Searching among crystals that contain germanium for a given effective electron mass

Among 9 crystals that contain germanium, we look for one with an effective electron mass of 0.248 mₑ, within 0.010 mₑ. The effective electron mass is calculated with optB88-vdW in VASP for one candidate after another. We start from values of band gap that were already calculated for every candidate:

| candidate | structure | band gap (eV) |
|---|---|---|
| GeSnS4 | P2/m | 0.71 |
| GeSb2Te4 | R-3m | 0.34 |
| GeBi3SbS7 | P3m1 | 0.58 |
| GeCO4 | I-4 | 4.13 |
| GeBi3SbTe7 | P3m1 | 0.38 |
| GeBi2Te4 | R-3m | 0.59 |
| SiGe2SnO8 | Immm | 1.73 |
| Si3Ge2 | R-3m | 0.64 |
| GeSnSeS3 | Pm | 0.37 |

Among crystals that contain germanium, a larger band gap has mostly gone together with a larger effective electron mass in earlier results, and this guides our choice.

First we calculate GeCO4 and find 0.642 mₑ. Too high, then, and so the next candidate should have a smaller band gap. We take SiGe2SnO8 (1.73 eV) and find 0.248 mₑ. This crystal meets the requirement, which completes the search.